### Which biaxial strain in the (100) plane gives K2Hg3Ge2S8 (C2) the volume per atom I want

This page records a search for the biaxial strain in the (100) plane that brings the volume per atom of K2Hg3Ge2S8 (C2) to 28.07 Å³ (tolerance 0.03 Å³), using PET-OMat-S in UPET. Runs are possible at -1, -0.5, 0, +0.5 and +1 % and at no other settings.

I started at -1 %, which gives 27.73 Å³. The result so far is too low. Since stretching a crystal usually gives it more volume, I moved to 0 %, which gives 27.99 Å³.

From a linear estimate over the last two runs, the target should be near +0.31 %. The nearest setting I can use is +0.5 %: 28.14 Å³. Between 0 % and +0.5 % there is no further setting to try, and neither result is close enough to 28.07 Å³. The nearer of the two is +0.5 %, at 28.14 Å³. If the result changed linearly between them, the target would be reached near +0.27 %.